Our task is to find the pressure that brings the density of states near the Fermi level of V2O3 (R-3m) to 0.372 states/eV per atom, within 0.005 states/eV per atom. Each trial is a calculation with PBEsol, run in VASP. The available settings are limited to 0, 2, 4 and 8 GPa. Other settings cannot be computed.

Our first run is at 0 GPa. It yields 0.417 states/eV per atom. The first setting tried was the outermost one available. The value it produced was too high. Only one direction is left open. The next run uses 2 GPa and returns 0.383 states/eV per atom.

The last step went the right way but not far enough. The next run goes further, to 4 GPa, and gives 0.359 states/eV per atom. No available setting meets the target. Between the neighbours 2 GPa and 4 GPa the result crosses 0.372 states/eV per atom, but both miss it by more than the tolerance. The nearer one is 2 GPa, which gives 0.383 states/eV per atom. Drawing a straight line between them, we would expect the target at about 2.9 GPa.